## Search over pressure for a chosen density of InNi2 (P6_3/mmc)

Target: a density of 9.22 g/cm³ for InNi2 (P6_3/mmc), within 0.02 g/cm³. Setting varied: pressure. Each run is calculated with PBE in VASP. The set of permitted settings is limited to 0, 2, 4 and 6 GPa.

The search starts at 0 GPa, where the result is 9.08 g/cm³. It is known that pressure raises the density. As the value so far is too low, 4 GPa is the appropriate next setting. It yields 9.34 g/cm³. The linear estimate from the last two runs is about 2.2 GPa. The run at 2 GPa, the closest available setting, gives 9.21 g/cm³. The target of 9.22 g/cm³ is met within the tolerance after three runs.

The complete sequence of runs, as performed, is given in the table that follows.

```
pressure (GPa),density (g/cm³)
0,9.08
4,9.34
2,9.21
```